**Effective electron mass across crystals of four elements: a screening study**

The question is which of 12 crystals of four elements has an effective electron mass of 0.414 mₑ, within 0.020 mₑ. The effective electron mass is calculated for one candidate at a time with PBEsol in the unnamed plane-wave code.

For each candidate, the minimum direct gap is already known from earlier calculations:

| candidate | structure | minimum direct gap (eV) |
|---|---|---|
| LiAgB2O4 | I-4 | 3.353 |
| Al2Ag2TeSe3 | C2 | 1.013 |
| CuCNO | P6_3mc | 1.383 |
| BaSrHf2O6 | Fm-3m | 3.650 |
| Cs2InAgF6 | Fm-3m | 1.937 |
| NaLiAl2O4 | C222_1 | 4.056 |
| HfTi2Pb3O9 | P4/mmm | 1.602 |
| Y2AlGa2N5 | I-4m2 | 1.286 |
| CdAg2SiS4 | I-42m | 1.027 |
| LaScIn2O6 | P-6m2 | 1.486 |
| ZnSnAsP | Cc | 0.329 |
| LiMoBiO6 | Imma | 1.589 |

Among crystals of four elements, a larger minimum direct gap has mostly gone with a larger effective electron mass in earlier results. The choice of candidates follows this trend.

1. Starting with LiAgB2O4, the calculation gives 0.548 mₑ.
2. Since the result is above the target, the next candidate has a smaller minimum direct gap. The choice is Cs2InAgF6 (1.937 eV), which gives 0.424 mₑ.

With this result, the crystal sought has been found.